Searching crystals that contain tantalum for a chosen formation energy

Using PBE in Quantum ESPRESSO, we calculate the formation energy of 8 crystals that contain tantalum one at a time until one reaches −0.816 eV/atom, within 0.040 eV/atom.

As a starting point, the following table gives the mean nearest-neighbour distance of each candidate, taken from earlier calculations.

\begin{tabular}{lr}
\hline
candidate & mean nearest-neighbour distance (Å) \\
\hline
TaAg (Cmmm) & 2.76 \\
TaN (P-62m) & 2.09 \\
TaNbN2 (P31m) & 2.09 \\
Hf2Ta3C5 (I4/mmm) & 2.24 \\
Ta2Nb3CN4 (P3m1) & 2.23 \\
TaAlCoNi (P4mm) & 2.52 \\
TiTaC2 (R-3m) & 2.20 \\
Ta2W2Mo (I4mm) & 2.77 \\
\hline
\end{tabular}

The choice of candidates is guided by earlier results for crystals that contain tantalum, in which a larger mean nearest-neighbour distance usually came with a higher formation energy.

Starting with TaAg, we obtain a formation energy of 0.350 eV/atom. As the value is too high, the next candidate should have a smaller mean nearest-neighbour distance. For TiTaC2, with 2.20 Å, the calculation gives −0.833 eV/atom. This crystal is therefore the one being looked for, and the search stops.